# Candidate search by band gap across crystals that contain aluminium

This memo reports a search among 10 crystals that contain aluminium for one with a band gap of 3.326 eV, to within 0.100 eV. Candidates are calculated one after another with RPBE using VASP. Structures used here had been relaxed beforehand with r2SCAN.

Each candidate's mean atomic mass is available beforehand, as listed here.

| candidate | structure | mean atomic mass (u) |
|---|---|---|
| AlN | zinc blende | 20.49 |
| AlBN2 | R3m | 16.45 |
| Al3Ga3Sb2As4 | Cm | 69.44 |
| AlN | wurtzite | 20.49 |
| Al3Cu2Rh | Fmm2 | 51.82 |
| LaNbAlPbO6 | F-43m | 56.20 |
| YAlGaInO6 | R3 | 39.64 |
| TiAlRu2 | P4/mmm | 69.25 |
| TiTaAl2 | C2/m | 70.70 |
| AlRu | CsCl type | 64.03 |

For crystals that contain aluminium, earlier results link a higher mean atomic mass to a smaller band gap in most cases. The choice of candidates follows that trend.

Starting with YAlGaInO6 gives a band gap of 2.942 eV. That is too low, so a crystal with a lower mean atomic mass is next: AlN (zinc blende), with a mean atomic mass of 20.49 u. It gives 3.362 eV. This is the crystal the search was looking for, so it ends here.